The question addressed here is at which pressure the volume per atom of SiGeSn2Se8 (P-1) reaches 23.889 Å³, within 0.100 Å³, and it is answered by PBEsol calculations in VASP. Calculations are available only at 0, 1, 2 and 4 GPa, so the answer can be given only in terms of these settings.

The first setting tried is 2 GPa, which gives 23.434 Å³. It is established that pressure lowers the volume per atom. As the value found up to this point is too low, the search continued at 1 GPa, where the calculation gave 23.905 Å³. Since this agrees with the target of 23.889 Å³ within the tolerance, no further runs are needed.